Which of 10 crystals of 5 elements has a density of 4.664 g/cm³ within 0.200 g/cm³? To answer this, candidates were calculated one after another using SevenNet-0 as implemented in SevenNet. Known values of mean atomic mass for the candidates are collected in the table below.

| candidate | structure | mean atomic mass (u) |
|---|---|---|
| NaLiAl2Si4O12 | C2 | 19.41 |
| YScTaNbO8 | C2 | 44.64 |
| MgSiGeSnN4 | P1 | 37.47 |
| Ba3VGa3Si2O14 | P321 | 41.40 |
| Zn4SiGeSn2N8 | P1 | 44.48 |
| Ti4V4Mn4FeCo3 | I4mm | 52.98 |
| NaTeH6O6F | R3 | 18.11 |
| YTlAgAuO4 | P-6m2 | 82.77 |
| LuScAlInO6 | R3 | 45.77 |
| Fe2CoNiPt3Rh | Pmm2 | 114.68 |

Earlier results for crystals of 5 elements show that those with a higher mean atomic mass mostly have a higher density, and this trend was used to guide the choice of candidates. Starting with NaTeH6O6F, the calculated density is 3.086 g/cm³. Being below the target, this result points to a higher mean atomic mass. MgSiGeSnN4, with 37.47 u, was therefore calculated next and gives 4.796 g/cm³. Its value matches the target of 4.664 g/cm³ within the tolerance, so this is the crystal being looked for.